This section determines which shear strain between [100] and [010] brings the minimum direct gap of LuAlO3 (Imma) to 7.120 eV within 0.004 eV, using PBE0@PBE in GPAW. Structural relaxation preceded these calculations and was performed with r2SCAN. Calculations are available only at 0, +1.5, +3 and +4.5 %.

At 0 %, the starting point, the value is 7.108 eV. A value that is too low at the extreme setting of the range leaves only one direction open. The search continued with +1.5 % and obtained 7.118 eV. The search ends at +1.5 % with a value of 7.118 eV, which lies within the tolerance.